In this exercise, the substitution energy of 11 chlorine-doped crystals is calculated candidate by candidate with PBE in the unnamed code, until one is found at 2.961 eV within 0.100 eV.

The table below lists the distance to the site's neighbours of the candidates, as obtained in earlier calculations.

| candidate | crystal structure | defect | mean distance to neighbours (Å) |
|---|---|---|---|
| TaWO4 | P-42_1m | Cl-doped, cell of 24 atoms | 2.422 |
| MnZn2Te3 | Imm2 | Cl-doped, cell of 36 atoms | 2.879 |
| Al2S3 | Cc | Cl-doped, cell of 30 atoms | 2.444 |
| CdS | P6_3mc | Cl-doped, cell of 48 atoms | 2.818 |
| CoPdO2 | R-3m | Cl-doped, cell of 28 atoms | 2.133 |
| TiSeS | – | Cl-doped, sheet, cell of 36 atoms | 2.590 |
| PbSe | rock salt | Cl-doped, cell of 32 atoms | 3.208 |
| Ca4P2O | I4/mmm | Cl-doped, cell of 35 atoms | 2.537 |
| Be3CuO4 | Amm2 | Cl-doped, cell of 32 atoms | 2.170 |
| HfTaC2 | R-3m | Cl-doped, cell of 28 atoms | 2.535 |
| Zn3CdSeS3 | Cm | Cl-doped, +1.6% biaxial strain in the (001) plane, cell of 32 atoms | 2.734 |

Earlier results for chlorine-doped crystals show that those with a larger distance to the site's neighbours mostly have a lower substitution energy. This guides the choice of the next candidate. We begin with Cl-doped Be3CuO4, for which the calculation gives 1.808 eV. Since the value is too low, the next candidate should have a smaller distance to the site's neighbours. We choose Cl-doped CoPdO2 (2.133 Å), which gives 2.950 eV. The result matches the target of 2.961 eV within the tolerance, so this is the crystal we were looking for.